Problem: at which pressure does the volume per atom of NbPbNO2 (P4/mmm) reach 13.00 Å³, to within 0.03 Å³? This is answered by calculations with r2SCAN in VASP 6.6.1. Calculations can only be run at the following settings: 0, 3, 6 and 12 GPa.

We start at 3 GPa and obtain 13.20 Å³.

The value so far is too high. Since pressure lowers the volume per atom, the next setting to try is 6 GPa, which gives 13.02 Å³.

This is within the tolerance of the target, so the search ends here.